# Locating the strain along [010] under uniaxial stress that yields a desired volume per atom for FeNi (C2/m)

This section locates the strain along [010] under uniaxial stress at which the calculated volume per atom of FeNi (C2/m) equals 11.058 Å³, within 0.020 Å³. All runs use PET-OMat-S in UPET. No setting other than -3, -1.5, 0, +1.5 and +3 % can be sampled.

Starting from 0 %, the calculation gives 11.246 Å³.

The value obtained so far is too high. It is known that stretching a crystal usually gives it more volume, so the search moves to -3 % and obtains 11.047 Å³.

This lies within the tolerance, and the search ends after two runs.

Linear interpolation places exactly 11.058 Å³ at roughly -2.83 %.